For Si5GeSnC5 (P3m1), the biaxial strain in the (0001) plane is varied until the density equals 4.087 g/cm³ within 0.020 g/cm³. Each run is a rev-vdW-DF2 calculation in VASP. The accessible settings are limited to -2.4, -1.2, 0, +1.2 and +2.4 %.

The first run, at 0 %, gives 4.170 g/cm³. Stretching a crystal usually lowers its density. With the value too high, this points to +1.2 % as the next setting. Result: 4.079 g/cm³. The target of 4.087 g/cm³ is met within tolerance, and the search stops here.